For Sc2AlGaO6 (P-6m2), the biaxial strain in the (0001) plane was sought at which the density equalled 4.609 g/cm³ to within 0.007 g/cm³. The density was calculated with LDA using VASP. Runs were possible only at the following settings: -3, -2, -1 and 0 %.

The initial setting was 0 %, for which 4.513 g/cm³ was obtained.
The current value was too low, and because stretching a crystal usually lowers its density, the search turned to the side this implied. At -1 % the result was 4.560 g/cm³.
A linear estimate from the last two runs placed the target near -2.0 %. The run was made at the closest available setting, -2 %, and gave 4.609 g/cm³.
The value was within the tolerance, so the search concluded after three runs.